**Target density of GeSnTeSe (Pmm2) and the biaxial strain in the (001) plane that yields it**

Using VASP with PBEsol, we locate the biaxial strain in the (001) plane at which GeSnTeSe (Pmm2) reaches a density of 6.056 g/cm³ to within 0.008 g/cm³. The available settings are limited to -0.75, 0, +0.75 and +1.5 %.

At 0 %, the first calculation yields 6.007 g/cm³.

The current value is too low. Since stretching a crystal usually lowers its density, the next run uses -0.75 % and gives 6.061 g/cm³.

The search therefore ends after two runs, since the result falls within the tolerance.

Interpolation between the runs gives about -0.681 % as the setting for exactly 6.056 g/cm³.